Finding the thickness of a film with (10-10) faces that gives Mg5In (P-62m) a chosen work function

For Mg5In (P-62m), the work function depends on the thickness of a film with (10-10) faces. The search seeks a work function of 2.862 eV, within 0.006 eV. The calculations use SIESTA with revPBE. Structure relaxation was done earlier, with PBEsol. The possible settings are 4.8, 9.6, 14.4 and 19.2 Å. Values between them were not calculated.

A first calculation at 4.8 Å yields 2.965 eV. A result that is too high at an extreme setting leaves settings on one side only. The search therefore continued with 14.4 Å. This run gave 2.860 eV. The value is within the tolerance of the target, so the search stopped.